# The Debye temperature of crystals of four elements: a screening study

Which of 11 crystals of four elements has a Debye temperature of 161.88 K, within 10.00 K? The Debye temperature is calculated with SevenNet-0 in SevenNet 0.13.0, one candidate at a time.

The table lists the volume per atom of the candidates, as obtained in earlier calculations.

| candidate | structure | volume per atom (Å³) |
|---|---|---|
| Ba4ZrSn3O12 | Im-3m | 14.858 |
| SiGe2SnO8 | P-1 | 9.958 |
| ScFeBi2O6 | R3 | 13.448 |
| NaBiTeSe | R3m | 30.582 |
| KLiNb2Se4 | P-3m1 | 20.878 |
| Al3CuAs2Se2 | P-4m2 | 22.846 |
| Sr2ScNbO6 | P4/mmm | 13.780 |
| Si5Ge3SnC3 | Cm | 15.761 |
| LaNi2SiGe | I4mm | 16.891 |
| AlGaCu2O4 | P-3m1 | 10.791 |
| TiWSi2Ge2 | F222 | 14.758 |

In earlier results for crystals of four elements, the Debye temperature is mostly lower when the volume per atom is larger. This relation is used to select the next candidate.

The search starts with TiWSi2Ge2, which gives 359.14 K.

This is above the target, so the next candidate has a larger volume per atom: Al3CuAs2Se2, with a volume per atom of 22.846 Å³. It gives 303.07 K.

The result is too high. The next candidate, NaBiTeSe, has a larger volume per atom (30.582 Å³) and gives 155.46 K.

The search ends here, since this crystal meets the target within the tolerance.